Tuning the density of SiSn (P-6m2) by biaxial strain in the (0001) plane

The aim is to find the biaxial strain in the (0001) plane that brings the density of SiSn (P-6m2) to 4.31 g/cm³, to within 0.01 g/cm³. Each run is a calculation with PET-OMat-S in UPET 0.3.1. Calculations are available only at 0, +0.75, +1.5 and +2.25 %.

At 0 %, the first calculation gives 4.37 g/cm³.

So far the value is too high. It is known that stretching a crystal usually lowers its density, and this points to +0.75 % as the next setting. The calculation there gives 4.31 g/cm³.

Since the value is now within the tolerance, no further runs are needed. The search took two runs in all.